CdPbS2 (I4/mcm): the pressure at which a target lattice parameter c is reached

Sought is the pressure at which CdPbS2 (I4/mcm) has a lattice parameter c of 6.75 Å (within 0.01 Å). Calculations with r2SCAN in the unnamed plane-wave code are used for this. Runs can be performed at the following settings only: 0, 1.5, 3, 4.5 and 6 GPa.

At 0 GPa, a value of 6.87 Å is found in the first run.
It is known that pressure usually shortens the lattice parameters. With the current value too high, the search was therefore moved to 1.5 GPa, which gave 6.82 Å.
About 3.6 GPa is obtained as a linear estimate from the last two runs. 3 GPa is the nearest setting available, and 6.78 Å is found there.
The last two runs are joined by a straight line, which meets the target at about 4.1 GPa. The nearest setting, 4.5 GPa, gives 6.74 Å.
The target of 6.75 Å is reached within the tolerance. No further settings were tried.